What we want is the strain along [110] under uniaxial stress at which Si4Ge5Sn (I-4m2) has a volume per atom of 22.79 Å³, give or take 0.01 Å³. To find it, we run PET-MAD-S 1.6 calculations in UPET. Before guessing, remember that the setting can only be -1, -0.5, 0, +0.5 and +1 %, because those are the runs we are able to do.

We start at +1 % and get 22.83 Å³.

So far the result is too high. We know that stretching a crystal usually gives it more volume. That points us to 0 %, which comes out at 22.74 Å³.

Drawing a straight line through these two points, the target falls at roughly +0.56 %. We go to +0.5 %, the closest setting we can use, and get 22.79 Å³.

Here the result is inside the tolerance, and the search is done after three runs.